Among 13 films that contain tantalum, which one reaches an electron affinity of 2.80 eV, within 0.10 eV? We calculate the electron affinity with PBE in SIESTA, candidate by candidate.

Previous calculations already give one property for each candidate. That property is the band gap. The table shows it.

```
candidate	crystal structure	film	band gap (eV)
Ta3In3Se4O8(001)	–	8 Å, Se at the surface	0.39
TaInO4(001)	–	8 Å, O at the surface	2.31
ScTaO4(010)	C2/c	16.2 Å	3.55
YTaO4(001)	P2_1/c	3.8 Å	3.90
LaTaN2F2(110)	Cmc2_1	7.5 Å	2.76
ScTaPd2Sn2(11-20)	R3m	4.5 Å	0.24
LuTaO4(010)	C2/c	10.9 Å	3.54
TaNbO5(010)	P2_1/m	3.9 Å	2.66
Ta2ZnO6(001)	C2	17.5 Å	3.91
Li2TaNbO6(11-20)	R-3	7.8 Å	2.63
TaGaO4(010)	Pmc2_1	10.0 Å	2.83
TiTaO4(010)	Cmmm	3.4 Å	0.25
TaAlO4(001)	P2/c	9.9 Å	2.90
```

Earlier results on films that contain tantalum help here. Where the band gap is larger, the electron affinity is mostly smaller. The next candidate is chosen on this basis.

The search begins with LuTaO4(010), which gives 3.37 eV.

Above the target, so we move to a larger band gap. Ta2ZnO6(001) (3.91 eV) yields 1.93 eV.

Linear estimate from the last two results: band gap about 3.69 eV. Closest remaining candidate ScTaO4(010) (3.55 eV) gives 2.79 eV.

That crystal meets the target of 2.80 eV. The search ends after three runs.